I ask at which biaxial strain in the (001) plane the minimum direct gap of SiO2 (rutile) reaches 5.4 eV, within 0.1 eV, and answer it with PBEsol calculations in FLEUR MaX-R8.1. The structures used here had been relaxed beforehand with PBE, not with the method of the calculations themselves. I can only run calculations at the following settings: -2.4, -1.2, 0, +1.2 and +2.4 %.

At 0 % the result is 5.0 eV. That is too low, and one run does not show which way to go, so I make a second run at -1.2 %. It gives 5.2 eV. Drawing a straight line through the two latest results, I expect the target at roughly -2.4 %. The nearest setting I can use is -2.4 %. It gives 5.4 eV. The result 5.4 eV at -2.4 % lies close enough to 5.4 eV, and I stop here, having made three runs.